For Zr2CoSi2 (C2/m), the strain along [001] under uniaxial stress yielding a mean nearest-neighbour distance of 2.4602 Å to within 0.0006 Å is sought. r2SCAN calculations with VASP 6.6.1 are used for this purpose. Runs could be performed at -1.5, -0.75, 0, +0.75 and +1.5 % only.

An initial run at 0 % yields 2.4637 Å.
The current value was too high. Given that stretching a crystal usually moves its atoms apart, a run at -1.5 % was carried out, and 2.4576 Å was found.
A straight line through the last two runs reaches the target at about -0.86 %. The nearest available setting, -0.75 %, gives 2.4605 Å.
The tolerance is therefore satisfied, and the search was completed after three runs.